**The biaxial strain in the (010) plane that gives NiCu5Sn2 (Amm2) a chosen mean nearest-neighbour distance**

For NiCu5Sn2 (Amm2), the mean nearest-neighbour distance depends on biaxial strain in the (010) plane. The aim is a value of 2.5700 Å, within 0.0006 Å. The calculations are done with PBEsol in VASP 6.6.1. The settings at which a calculation may be performed are restricted to -3, -2, -1 and 0 %.

The search begins at −3 %. There the value is 2.5504 Å. So far the result was too low. It is known that stretching a crystal usually moves its atoms apart. That pointed to −2 % as the next setting. The run gave 2.5628 Å.

A linear estimate puts the target near −1.4 %. The nearest setting available is −1 %. There the result is 2.5689 Å. The direction was right. The step was too short. So 0 % is next, and it gives 2.5703 Å. The target is 2.5700 Å, and this is within the tolerance. We stop here.